Among 9 crystals with the cubic perovskite structure, we want one with an elastic constant C12 of 42.65 GPa, accepting a deviation of up to 1.00 GPa. The candidates are run one by one with PET-OMat-S in UPET.

The table below lists the formation energy of each candidate, taken from earlier calculations.

| candidate | formation energy (eV/atom) |
|---|---|
| RbHgBr3 | -1.07 |
| RbSnBr3 | -1.31 |
| RbPbBr3 | -1.38 |
| FeBiTe3 | 0.28 |
| ScFeTe3 | 0.12 |
| RbGeBr3 | -1.20 |
| CsSnBr3 | -1.37 |
| KGeI3 | -0.85 |
| PrFeS3 | -0.94 |

A useful guide comes from earlier results for crystals with the cubic perovskite structure: where the formation energy is higher, the elastic constant C12 is mostly higher as well.

The first candidate is RbPbBr3, and its elastic constant C12 comes out as 5.78 GPa. The result is below the target, which points to a crystal with a higher formation energy. Next is ScFeTe3 (0.12 eV/atom), giving 39.92 GPa. The last two results define a straight line that reaches the target at a formation energy of about 0.24 eV/atom. Among those left, FeBiTe3 is closest (0.28 eV/atom), and its result is 43.08 GPa. With this value inside the tolerance, the search is complete and this crystal is the answer.